Using PBEsol in the unnamed code, we compute the effective hole mass of 9 crystals of three elements one by one until a candidate reaches 0.27 mₑ within 0.04 mₑ. The following table collects the band gap of each candidate as obtained in earlier calculations.

<table>
<tr><th>candidate</th><th>band gap (eV)</th></tr>
<tr><td>ScAgS2 (P3m1)</td><td>1.34</td></tr>
<tr><td>Na3BrCl2 (P-6m2)</td><td>3.85</td></tr>
<tr><td>CsGeI3 (R3m)</td><td>0.71</td></tr>
<tr><td>In2Pb3O6 (I4/mmm)</td><td>1.21</td></tr>
<tr><td>Zn5TeS4 (I-4m2)</td><td>1.02</td></tr>
<tr><td>Si5SnC6 (Cm)</td><td>0.81</td></tr>
<tr><td>Ga3InN4 (Cm)</td><td>0.98</td></tr>
<tr><td>SnSiO4 (Cmmm)</td><td>2.11</td></tr>
<tr><td>SrSnS2 (P2_1/c)</td><td>1.05</td></tr>
</table>

The choice follows a trend from earlier results: among crystals of three elements, a larger band gap mostly comes with a larger effective hole mass.

1. We start with SnSiO4 and obtain an effective hole mass of 1.35 mₑ.
2. The value exceeds the target. We therefore choose CsGeI3, whose band gap is smaller at 0.71 eV, and obtain 0.15 mₑ.
3. From a straight line through the two most recent results, the target corresponds to a band gap of about 0.85 eV. The closest remaining crystal is Si5SnC6 (0.81 eV), with a result of 0.52 mₑ.

The search does not yield a crystal. By the guiding rule and the computed results, a suitable crystal has a band gap above 0.71 eV and below 0.81 eV. None of the candidates left untried meets this condition. The nearest value among the results belongs to CsGeI3 and amounts to 0.15 mₑ.